Let us find the biaxial strain in the (0001) plane at which Si3N4 (P31c) reaches a mean nearest-neighbour distance of 1.716 Å, to within 0.001 Å. We try settings one at a time, calculating each with VASP 6.6.1 at the PBEsol level. Only the settings -2.25, -1.5, -0.75 and 0 % are open to us, so we work with these.

As a starting point we take -0.75 %, which gives 1.727 Å. The value so far is too high. Since stretching a crystal usually moves its atoms apart, the next setting should be -2.25 %. It gives 1.716 Å. The result falls within the tolerance, so the search is finished after two runs.